Among 10 crystals of three elements, we search for one with an effective hole mass of 4.9 mₑ, within 0.1 mₑ, calculating each candidate in turn with rSCAN in VASP. The atomic positions and cell shapes are relaxed beforehand with PBEsol.

The table below shows the band gap of every candidate, taken from earlier calculations.

| candidate | structure | band gap (eV) |
|---|---|---|
| Zn2TeSe | P3m1 | 1.04 |
| Zn2SeS | R3m | 2.08 |
| ScGa3O6 | R3 | 4.02 |
| GeTeO4 | Cmmm | 0.72 |
| Zr3TiO8 | Pmm2 | 2.98 |
| AlC2N | P222_1 | 0.90 |
| La5AlO9 | R3 | 4.38 |
| SnTeO4 | Cmmm | 0.80 |
| ZnCO3 | R-3c | 4.32 |
| Al2Ga3P5 | Imm2 | 1.90 |

Among crystals of three elements, a larger band gap mostly goes with a larger effective hole mass, according to earlier results. The search uses this to pick its next candidate.

The search starts with Zr3TiO8. Its effective hole mass is 1.6 mₑ. Too low. We turn to La5AlO9, whose band gap is larger at 4.38 eV, and obtain 4.9 mₑ. This crystal fits the target, and the search finishes after two runs.